**What share of Nb replaced by W gives Nb (bcc) the wanted density**

For Nb (bcc) I look for the share of Nb replaced by W that brings the density to 10.81 g/cm³, give or take 0.50 g/cm³, using PBE in VASP 6.6.1. My calculations are restricted to 0, 25, 50, 75 and 100 %, so the answer has to come from those runs.

Starting point: 0 %, giving 8.54 g/cm³. The first run already sat at an end of the available settings and gave a value that is too low. Only one direction is left to try. I took 50 %, which gives 13.54 g/cm³. The linear estimate from the last two runs is about 23 %. Nearest setting available: 25 %. Result: 11.00 g/cm³. The result matches the target of 10.81 g/cm³ closely enough, so I end the search.

I list the runs above again in the table, in the order in which they were made.

| share replaced (%) | density (g/cm³) |
|---|---|
| 0 | 8.54 |
| 50 | 13.54 |
| 25 | 11.00 |